I want the density of AlP (zinc blende) to come to 2.268 g/cm³, within 0.005 g/cm³, and I search for the biaxial strain in the (111) plane that achieves this with GFN1-xTB calculations in tblite 0.8.0. You can choose among -1.6, -0.8, 0, +0.8 and +1.6 %, since these are the settings at which runs can be done.

I begin with 0 %, which yields 2.239 g/cm³. The current result is too low. I use the fact that stretching a crystal usually lowers its density to choose the side, and run -1.6 %. The result is 2.292 g/cm³. According to a linear estimate from the last two runs, about -0.88 % should hit the target. The nearest available choice is -0.8 %. It yields 2.265 g/cm³. This is within the tolerance of the target, so I stop here after three runs.